Among 12 crystals of space group I4/mmm that contain selenium, one with a transverse speed of sound of 1.68 km/s within 0.05 km/s is the goal. We compute the transverse speed of sound candidate by candidate with PET-OMat-S in UPET. Earlier calculations give the volume per atom of each candidate, as the table below lists.

```
candidate,volume per atom (Å³)
Na6SeS2,24.651
MgPb2Te2Se,31.784
BaAg2Se2,25.611
Li6SeS2,16.259
FeCo8Se4S4,15.111
BaLi2Se2,23.460
HgPb2Te2Se,32.730
ZnPb2Te2Se,31.906
Sn2Pb2Te3Se,33.068
SnPb2SeS2,27.322
Cd4SnSe5,24.501
SnPb4Se5,29.607
```

The search draws on a trend among crystals of space group I4/mmm that contain selenium: in earlier results, those with a larger volume per atom mostly show a lower transverse speed of sound.

The search starts with FeCo8Se4S4, whose transverse speed of sound comes out at 2.74 km/s. That is too high, so the next candidate has a larger volume per atom: Na6SeS2, at 24.651 Å³. It gives 2.63 km/s. Since the value is too high, the search moves to Sn2Pb2Te3Se, whose volume per atom is larger at 33.068 Å³. Its result is 1.67 km/s. This crystal fits the target of 1.68 km/s, and the search concludes after three runs in total.